## The volume per atom of NbSnSe2S2 (P2/m) as a function of biaxial strain in the (100) plane: work so far

Using LDA in SIESTA, we search for the biaxial strain in the (100) plane that brings the volume per atom of NbSnSe2S2 (P2/m) to 21.60 Å³, accepting any result within 0.03 Å³. Only the settings -2.4, -1.6, -0.8 and 0 % are available for runs.

The search begins at 0 %, with a result of 22.12 Å³. Our current value was too high. Physics helps here: stretching a crystal usually gives it more volume. That fixes the side of the next setting, -1.6 %, and the run there gave 21.79 Å³. The last two runs define a straight line that crosses the target at about -2.52 %. At -2.4 %, the closest setting we can use, the result is 21.61 Å³. That meets the target of 21.60 Å³ within the tolerance, which ends the search after three runs.